# Finding the share of Al replaced by In that gives Al (fcc) its desired volume per atom

The aim here is to find the share of Al replaced by In at which Al (fcc) attains a volume per atom of 23.281 Å³, to within 0.500 Å³. The answer comes from calculations with PET-MAD-S 1.6, run in UPET. Within this study, a crystal can be computed at 0, 25, 50, 75 and 100 % only.

The search begins at 50 %, where the result is 20.798 Å³. The value falls short of the target. Since one point alone gives no direction, a further run follows at 75 %, yielding 23.543 Å³. This meets the target within the tolerance, and two runs were needed in all. If the value is interpolated between runs, 23.281 Å³ itself corresponds to roughly 72.6 %.